Searching crystals of space group I4_1/a for a wanted value of minimum direct gap

Out of 8 crystals of space group I4_1/a, the aim was to find one with a minimum direct gap of 0.470 eV, allowing 0.100 eV. Candidates were calculated one after another with PBEsol in GPAW 26.7.0.

Before the search, we gathered the mean nearest-neighbour distance of each candidate from earlier calculations:

\begin{tabular}{lr}
\hline
candidate & mean nearest-neighbour distance (Å) \\
\hline
KClO4 & 1.6928 \\
CaWS4 & 2.3170 \\
BaMoS4 & 2.3532 \\
BiAsO4 & 1.8403 \\
TaBiO4 & 1.9727 \\
CaAu2O4 & 2.0850 \\
LuVO4 & 1.8212 \\
BaMoSe4 & 2.4781 \\
\hline
\end{tabular}

The choice was guided by earlier results for crystals of space group I4_1/a: among them, a larger mean nearest-neighbour distance mostly came with a smaller minimum direct gap.

We began with CaAu2O4 and obtained 1.600 eV. Being too high, the result led to the choice of CaWS4, a crystal with a larger mean nearest-neighbour distance of 2.3170 Å, which yielded 0.814 eV. A straight line through the last two results put the target at a mean nearest-neighbour distance of about 2.4185 Å. Of the remaining candidates, BaMoSe4 came nearest, at 2.4781 Å, and gave 0.513 eV. At 0.513 eV, the result for BaMoSe4 met the target, and three runs had been needed in all.